We sought the biaxial strain in the (0001) plane at which the in-plane stress of LiRuF6 (R-3) reaches -0.513 GPa, within 0.050 GPa, using PBE calculations in VASP 6.6.1. Runs can be performed at -2.4, -1.2, +1.2 and +2.4 %, and at no other setting.

At +2.4 %, the first calculation gave 0.408 GPa.

So far the result is too high. It is known that more stretching needs more tensile stress. The search therefore moves to +1.2 %. There the value is 0.252 GPa.

The direction was right, but the step too small. We therefore continued to -1.2 % and obtained -0.245 GPa.

A linear estimate from the last two runs places the target near -2.5 %. We used the nearest available setting, -2.4 %, and obtained -0.517 GPa.

This meets the tolerance. In total, the search required four runs.

The table that follows reports each run in the order of calculation.

| strain (%) | in-plane stress (GPa) |
|---|---|
| 2.4 | 0.408 |
| 1.2 | 0.252 |
| -1.2 | -0.245 |
| -2.4 | -0.517 |